We determine the biaxial strain in the (111) plane for which the volume per atom of TiRu (CsCl type) comes to 14.98 Å³, within 0.03 Å³, by a sequence of calculations with PBE in VASP 6.6.1. At settings other than 0, +1.2, +2.4 and +3.6 %, no runs could be done.

At 0 %, the first calculation yields 14.60 Å³.

It is known that stretching a crystal usually gives it more volume. With the current value too low, the search therefore moves to +2.4 %, where the result is 14.99 Å³.

With this value the tolerance is met, and the search is complete.